Find the strain along [110] under uniaxial stress at which Sr2MoO4 (I4/mmm) has a transverse strain of 0.8 %, within 0.1 %. The runs use PBEsol in Quantum ESPRESSO. The search is restricted to -2.4, -1.2, +1.2 and +2.4 %, since no other settings can be run.

Start at −1.2 %: the result is 0.4 %.

Because a crystal that is stretched in one direction usually shrinks across it, a result that is too low calls for −2.4 % next. It gives 0.8 %. This is within the tolerance, and the search stops here, after two runs.